### Selecting from crystals of three elements by volume per atom

This search aimed to find, among 13 crystals of three elements, one whose volume per atom came within 0.7 Å³ of 23.8 Å³. Each candidate was calculated in turn with PBE using VASP. Each candidate's mean atomic mass was available in advance and is shown in the table below.

```
candidate         mean atomic mass (u)
Sr5Zr3Si8 (C2)                      59
Ba2ZnBi2 (Ibam)                    152
CsAu3O2 (P-3m1)                    126
Cu5AuCl6 (R3)                       61
MgFeCo2 (P4/mmm)                    50
Lu3ScAg4 (Im-3m)                   125
FeNi2Pt (P2/m)                      92
ZnHgS2 (P3m1)                       83
Ca2Mn2Ga (C2/c)                     52
MoSiC2 (P-4m2)                      37
K2CoF4 (I4/mmm)                     30
SiGe3O8 (C2)                        31
NbSiC2 (Cm)                         36
```

The choice was guided by earlier results for crystals of three elements, in which a higher mean atomic mass mostly went with a larger volume per atom.

1. Starting with Ba2ZnBi2, the volume per atom was found to be 38.8 Å³.
2. Since the result was too high, the next candidate was chosen with a lower mean atomic mass. This was ZnHgS2 (83 u), which gave 23.4 Å³.

The search was complete when ZnHgS2 gave 23.4 Å³, meeting the target of 23.8 Å³ after two runs.